**Searching among crystals that contain sulfur for a target elastic constant C13**

This part of the report searches 10 crystals that contain sulfur for one with an elastic constant C13 of 32 GPa, within 1 GPa, and the elastic constant C13 of each candidate is calculated in turn with Stillinger-Weber in LAMMPS 22 Jul 2025.

The following table summarises the mean nearest-neighbour distance of each candidate as known from earlier calculations.

```
candidate           mean nearest-neighbour distance (Å)
Cd6TeSeS4 (P3m1)                                 2.5529
Cd2HgS3 (P3m1)                                   2.5282
Zn3CdTeS3 (P3m1)                                 2.4183
Hg2SeS (P-4m2)                                   2.5663
Hg8SeS7 (P3m1)                                   2.5408
Zn2Cd3TeS4 (I-4m2)                               2.4622
Cd2HgTe2S (P3m1)                                 2.6606
Zn6Te4SeS (P-4m2)                                2.5374
Zn3Hg2Se2S3 (R3m)                                2.4157
Hg6TeS5 (P31m)                                   2.5551
```

For crystals that contain sulfur, earlier results indicate that a larger mean nearest-neighbour distance usually goes together with a lower elastic constant C13. This helped in deciding which candidate to try.

I started with Cd2HgS3, and its elastic constant C13 comes out as 37 GPa.

This is too high, so the next candidate should have a larger mean nearest-neighbour distance: Hg2SeS, with a mean nearest-neighbour distance of 2.5663 Å, which gives 49 GPa.

This does not fit the rule of thumb, since the result for Hg2SeS is further from the target, which means that more than the mean nearest-neighbour distance is involved, and the search continues. Since the result is too high, I chose a crystal with a larger mean nearest-neighbour distance next, namely Cd2HgTe2S (2.6606 Å), and it gives 32 GPa.

Since this result lies within the tolerance, this crystal is the one being looked for, and the search was complete after three runs.